Among 12 crystals that contain hafnium, we looked for a crystal with an electronic permittivity of 10.5, within 0.3. Each candidate was calculated separately with r2SCAN in the unnamed code. The minimum direct gap of each candidate was already known from earlier calculations and is listed below.

```
candidate              minimum direct gap (eV)
Zr2HfTiO8 (I-42m)                         4.06
HfPtSn (half-Heusler)                     2.18
Hf2SiGeO8 (I-4m2)                         5.69
HfTiPb2O6 (I4mm)                          3.09
HfSiC2 (R3m)                              1.58
HfSiS4 (I4_1/amd)                         2.23
HfTiGe2O8 (Immm)                          2.02
ZrHfGe2O8 (Cm)                            4.74
MgHfIn2O6 (P-3m1)                         1.94
Sr2HfGeO6 (Fm-3m)                         5.38
HfSi3O8 (Immm)                            4.29
SrHfO3 (R-3)                              5.27
```

For crystals that contain hafnium, earlier results had shown that the minimum direct gap and the electronic permittivity mostly moved in opposite directions, with a larger minimum direct gap giving a lower electronic permittivity. We relied on this when choosing.

1. The first candidate was Zr2HfTiO8, whose electronic permittivity came out at 5.2.
2. Since the value was too low, the next candidate had a smaller minimum direct gap. This was HfSiC2, with a minimum direct gap of 1.58 eV, and it gave 10.5.

With this result close enough to 10.5, the search among the crystals was complete.